The task is to find, among 8 films with (100) faces that contain oxygen, one whose ionisation energy is 5.23 eV within 0.20 eV. The ionisation energy comes from HSE06 calculations in the unnamed plane-wave code, run for one candidate at a time. The crystal structures were relaxed with r2SCAN beforehand, and these calculations use those geometries. The table lists the band gap for each candidate, as obtained in earlier calculations.

```
candidate         crystal structure    film  band gap (eV)
ThHfSi2O8(100)                I-4m2  10.3 Å          5.789
BaSrCa2Sb2O(100)               I4mm   9.6 Å          0.670
Ba2Sr2P2O(100)               I4/mmm  12.1 Å          0.349
KLaTiO4(100)                 P4/nmm   9.5 Å          4.185
ZrTiO4(100)                    Pmma   5.8 Å          3.795
Sr2Ca2BiSbO(100)               I4mm   4.8 Å          0.956
Mg4NiO5(100)                   C2/m   8.6 Å          0.328
Li2MgZrO4(100)                I-4m2   8.4 Å          5.193
```

For films with (100) faces that contain oxygen, earlier results link a larger band gap to a higher ionisation energy in most cases. This is used to pick the next candidate.

For Ba2Sr2P2O(100), the first candidate, the result is 2.43 eV.

Too low. The next candidate is KLaTiO4(100), whose band gap is larger at 4.185 eV, and it gives 5.30 eV.

That result is within the tolerance of the target, so this is the crystal the search was after.